The density of AlRu (CsCl type) should come to 8.012 g/cm³ (tolerance 0.005 g/cm³). The strain along [001] under uniaxial stress is varied, and each setting is calculated with r2SCAN+rVV10 in VASP. The available settings are -1.6, -0.8, 0, +0.8 and +1.6 %, and no others can be run.

At 0 % the result is 8.039 g/cm³. Current value too high. As stretching a crystal usually lowers its density, +1.6 % is the setting to try now. It gives 7.989 g/cm³. The last two runs, joined by a straight line, put the target near +0.86 %. Next is +0.8 %, the nearest available, with 8.014 g/cm³. That is within the tolerance of the target, so the search stops here.